The volume per atom of LiZrNbAg (Pmm2) is calculated at several values of biaxial strain in the (100) plane with r2SCAN in the unnamed plane-wave code, until it reaches 18.233 Å³ to within 0.050 Å³. The settings open to calculation are limited to -1, 0, +1 and +2 %.

A first run at 0 % yields 18.091 Å³. At this stage the result is too low. It is known that stretching a crystal usually gives it more volume, so the search moved to +2 %, which gave 18.582 Å³. On a linear estimate from the two latest runs, the target lies near +0.6 %. The nearest setting is +1 %, giving 18.330 Å³. The search ends without a match. Settings 0 % and +1 % are neighbours whose results bracket 18.233 Å³, yet both fall outside the tolerance. Of the two, +1 % comes closest at 18.330 Å³. Linear interpolation puts the target at roughly +0.6 %.

The runs discussed, in the order in which they were done:

| strain (%) | volume per atom (Å³) |
|---|---|
| 0 | 18.091 |
| 2 | 18.582 |
| 1 | 18.330 |